The question is this. At what share of Se replaced by S does the lattice parameter a of BiSb3Te2Se4 (single layer) reach 4.062 Å, within 0.005 Å? We answer it with PBE calculations in GPAW. The available settings are 0, 25, 50, 75 and 100 %. No others can be run.

The first run is at 75 %. It gives 4.091 Å. That is too high. A second point is needed to see the trend. At 25 % the value is 4.141 Å. Wrong direction. The next run is at 100 %, on the other side, and gives 4.062 Å. The target is met, so the search finishes.